# Screening crystals with the Heusler structure for a specified maximum zone-centre phonon frequency without LO shift

This experiment searches 9 crystals with the Heusler structure for a maximum zone-centre phonon frequency without LO shift of 117.85 cm⁻¹, with a tolerance of 8.00 cm⁻¹. The maximum zone-centre phonon frequency without LO shift of each candidate is obtained separately with PBEsol in GPAW. Already available for all candidates is the mean atomic mass, tabulated below.

```
candidate	mean atomic mass (u)
AlRu2Mo	81.27
SrTlHg2	173.30
KNa2Sb	51.71
LiCd2Pt	106.71
LiIn2Rh	84.87
Lu2TlAg	165.55
NaSrHg2	127.95
KNa2P	29.01
NaHg2Bi	158.29
```

Within crystals with the Heusler structure, the mean atomic mass and the maximum zone-centre phonon frequency without LO shift have so far tended to move in opposite directions, those with a higher mean atomic mass mostly having a lower maximum zone-centre phonon frequency without LO shift. This informs the selection.

First to be calculated is KNa2Sb, with 149.33 cm⁻¹. The result exceeds the target. The next candidate therefore has a higher mean atomic mass: AlRu2Mo (81.27 u), which gives 320.37 cm⁻¹. Against the rule of thumb, AlRu2Mo lies further from the target than before. The mean atomic mass evidently does not decide the matter alone, and the search goes on. Since the value lies above the target, SrTlHg2 is chosen for its higher mean atomic mass of 173.30 u. Its result is 113.58 cm⁻¹. The crystal sought has thus been found, and the search is complete.